We searched for the thickness of a film with (10-10) faces at which Pt2Si (P-62m) had a density of states near the Fermi level of 0.267 states/eV per atom, allowing a deviation of 0.008 states/eV per atom. All runs used PBEsol in the unnamed code. We could only run calculations at 5.6, 11.2, 16.9 and 22.5 Å, so we limited the search to these settings.

We started at 5.6 Å and got 0.396 states/eV per atom. We had started at one end of the range, and the result there was already too high. Because no setting lay further out on that side, the search could only continue in the other direction. The next run used 16.9 Å and returned 0.234 states/eV per atom.

Between 5.6 Å and 16.9 Å the value had crossed the target. A run at 11.2 Å, between the two, gave 0.268 states/eV per atom. That was close enough, and the search ended here.